At which biaxial strain in the (110) plane does the volume per atom of TiSiC2 (P-4m2) reach 11.427 Å³, within 0.010 Å³? Calculations with PBEsol in Quantum ESPRESSO are used to find it. No settings other than -2.4, -1.6, -0.8 and 0 % can be run.

At 0 %, the result is 11.624 Å³. Value too high. The correction follows from the fact that stretching a crystal usually gives it more volume, so -0.8 % is run next and gives 11.566 Å³. The last two results, joined by a straight line, reach the target at about -2.72 %. At -2.4 %, the nearest available setting, the result is 11.424 Å³. This is within the tolerance, and the search ends after three runs.